The question here is at which strain along [110] under uniaxial stress the mean nearest-neighbour distance of GaP (zinc blende) reaches 2.3388 Å, within 0.0008 Å. We answer it with LDA calculations in SIESTA. Only a fixed set of settings is available for runs, namely -2, -1, 0, +1 and +2 %.

Starting at -2 %, we get 2.3318 Å. Running -1 % next gives 2.3390 Å. The choice of side comes from the fact that stretching a crystal usually moves its atoms apart, and the value before it was too low. This falls inside the tolerance, so the search is finished.